The question addressed here is at which biaxial strain in the (001) plane the in-plane stress of ZrGeO4 (I4_1/a) reaches 6.721 GPa, within 0.700 GPa, and it is answered by PET-MAD-S 1.6 calculations in UPET 0.3.1. Calculations are available only at -1.5, -0.75, +0.75 and +1.5 %, so the answer can be given only in terms of these settings.

Starting at -1.5 %, the first run returns -7.446 GPa.

The value obtained so far is too low, and since more stretching needs more tensile stress, the next run was placed at +0.75 %, which gave 3.410 GPa.

Drawing a straight line through the two most recent runs places the target at roughly +1.44 %, so the next run is made at the nearest available setting, +1.5 %, and gives 6.617 GPa.

Since this agrees with the target of 6.721 GPa within the tolerance, no further runs are needed.